Tuning the density of ZrTiSi4 (F222) through the biaxial strain in the (001) plane

We want the density of ZrTiSi4 (F222) to equal 4.43 g/cm³, within 0.01 g/cm³. The setting we vary is the biaxial strain in the (001) plane. Each run is a PBE calculation in GPAW. Only the following settings can be chosen for a run: 0, +0.8, +1.6 and +2.4 %.

At 0 %, the first calculation yields 4.49 g/cm³.

The current value is too high. Here the physics helps, since stretching a crystal usually lowers its density. The next setting is therefore +0.8 %. It gives 4.43 g/cm³.

+0.8 % is the answer. It gives 4.43 g/cm³, which meets the target of 4.43 g/cm³. This took two runs.